Calculations with r2SCAN in VASP were used to establish the strain along [0001] under uniaxial stress at which HfB2 (P6/mmm) attained a density of 11.16 g/cm³, with a tolerance of 0.01 g/cm³. The grid of settings comprised 0, +1, +2 and +3 % only.

A first calculation was made at 0 % and gave 11.24 g/cm³.

Because stretching a crystal usually lowers its density, and the result up to that point was too high, +1 % was chosen next. It gave 11.16 g/cm³. With this result inside the tolerance, the search ended.